The question here is which of 15 crystals of space group P321 has a band gap of 4.4 eV, within 0.2 eV. We calculate the band gap for one candidate at a time with r2SCAN in VASP. From previous calculations, we already know the mean nearest-neighbour distance of every candidate. They are listed below.

```
candidate  mean nearest-neighbour distance (Å)
GeSnO4                                  1.8153
LiCu2F6                                 1.8747
Si3Sn2C                                 2.0800
HfSiO4                                  1.7446
Al10WMo                                 2.7325
Na2LiF6                                 2.0920
LiIn2F6                                 2.0113
K3Sb2Cl9                                2.7262
TiGeO4                                  1.7676
CaCO3                                   1.5057
ZrSiO4                                  1.7547
Si3SnC2                                 1.9229
ZrTiO2                                  2.1030
SiGeO4                                  1.6593
SiCO4                                   1.4723
```

The choice is guided by a trend seen in earlier results for crystals of space group P321: the ones with a larger mean nearest-neighbour distance mostly have a smaller band gap. We start with Al10WMo, which gives 0.0 eV. Since that falls short, we go for a smaller mean nearest-neighbour distance. Na2LiF6, with a mean nearest-neighbour distance of 2.0920 Å, gives 0.0 eV. Too low, so the next candidate should have a smaller mean nearest-neighbour distance. We take SiCO4 (1.4723 Å) and get 6.5 eV. From the last two results, a straight line suggests a mean nearest-neighbour distance of about 1.6725 Å. Among the remaining crystals, SiGeO4 with 1.6593 Å is closest. It gives 4.6 eV. This crystal meets the target of 4.4 eV within the tolerance, and the search ends.